This section finds the pressure at which the lattice parameter a of Y8Te3SO8 (P4/mmm) comes to 3.82 Å, within 0.01 Å, using calculations with PET-OMAD-S+D3(BJ) in UPET. Calculations are available only at 0, 2, 4 and 8 GPa.

The calculation at 8 GPa, the first in the series, gives 3.74 Å. So far the value is too low. It is known that pressure usually shortens the lattice parameters, and this points to 2 GPa as the next setting. The calculation there gives 3.80 Å. A linear estimate from the two latest runs gives about 0.0 GPa. Running at 0 GPa, the closest available setting, yields 3.82 Å. The result is within the tolerance, and with that the search is complete after three runs.